Picking a crystal by longitudinal speed of sound from among crystals that contain lithium

Our goal is to find, among 12 crystals that contain lithium, a crystal with a longitudinal speed of sound of 7.1 km/s, to within 0.2 km/s. The longitudinal speed of sound is calculated with PET-MAD-S 1.6 in UPET 0.3.1, one candidate at a time.

Here is the mean atomic mass of each candidate, known before the search starts.

| candidate | structure | mean atomic mass (u) |
|---|---|---|
| LiH | rock salt | 4.0 |
| LiScNCl | R3m | 25.3 |
| LiPSe2 | Cc | 49.0 |
| LiAgCl2 | P4/mmm | 46.4 |
| LiGaPdH6 | P-31c | 21.0 |
| LiPb | CsCl type | 107.1 |
| Li4PH | I4_1/a | 10.0 |
| Li2La | P6/mmm | 50.9 |
| Li2Al3Ag3 | Pmmm | 52.3 |
| LiAlCd2Se4 | I-42m | 71.8 |
| LiBr | rock salt | 43.4 |
| BaLiH3 | cubic perovskite | 29.5 |

For crystals that contain lithium, earlier results suggest that a higher mean atomic mass mostly goes with a lower longitudinal speed of sound. That tells us which candidate to try. First up is LiPb, with a longitudinal speed of sound of 2.5 km/s. As the result falls short of the target, LiPSe2, with a lower mean atomic mass of 49.0 u, is calculated next and gives 3.3 km/s. With the value below the target, LiH is tried next for its lower mean atomic mass of 4.0 u. The result is 10.6 km/s. If we draw a straight line through the last two points, the target sits near a mean atomic mass of 25.6 u. The nearest remaining candidate is LiScNCl, at 25.3 u, which gives 6.7 km/s. From the last two results, a straight line says we need a mean atomic mass of roughly 23.1 u. Among the remaining crystals, LiGaPdH6 is nearest with 21.0 u. Its result is 4.9 km/s. LiGaPdH6 doesn't follow the rule of thumb, since its result lies further from the target. So there is more to it than the mean atomic mass. With the value below the target, Li4PH is tried next for its lower mean atomic mass of 10.0 u. The result is 7.1 km/s. This is the one, so we stop the search here.